Search among crystals that contain germanium for a given minimum direct gap

This search goes through 13 crystals that contain germanium, one at a time, until one shows a minimum direct gap of 1.406 eV within 0.200 eV. Method: G0W0@PBEsol in VASP 6.6.1. These calculations use structures previously relaxed with PBE.

Each candidate is listed with its mean atomic mass, which is already known.

| candidate | structure | mean atomic mass (u) |
|---|---|---|
| Mg2TiGeO6 | R3 | 27 |
| GeSnO4 | Cmmm | 43 |
| Si6GeSn | R3m | 45 |
| GeSnO4 | Pmn2_1 | 43 |
| TiGe2SnO6 | R3m | 41 |
| Si11Ge | Cm | 32 |
| ZrGeO4 | I-4m2 | 38 |
| TiGeO4 | Cmmm | 31 |
| Sc2GeSe4 | I-4m2 | 68 |
| GeC7 | P-43m | 20 |
| GeO2 | rutile | 35 |
| Ti2GeO6 | C222 | 29 |
| SiGe | Cm | 50 |

In crystals that contain germanium, mean atomic mass is a useful guide, since earlier results mostly pair a higher mean atomic mass with a smaller minimum direct gap.

Starting with TiGe2SnO6: 3.457 eV. The value lies above the target. A higher mean atomic mass is called for, and SiGe, at 50 u, gives 1.440 eV. The search ends here, with this crystal as the answer.